Finding the biaxial strain in the (111) plane that gives Ba2CaOsO6 (Fm-3m) a chosen in-plane stress

We want to find the biaxial strain in the (111) plane at which Ba2CaOsO6 (Fm-3m) has an in-plane stress of 0.9 GPa, to within 0.2 GPa. The calculations are done with PBEsol in VASP. Each run must use one of the settings -1, -0.5, +0.5 and +1 %. Other settings are not available.

We start at -0.5 % and obtain -1.0 GPa. Known from physics: more stretching needs more tensile stress. With the current value too low, the search moves to +1 % and obtains 1.9 GPa.

From a linear estimate through the two most recent runs, the target should lie at about +0.48 %. The next run is at +0.5 %, the nearest available setting, and gives 0.9 GPa. With this, the target of 0.9 GPa is met within the tolerance, and the search stops.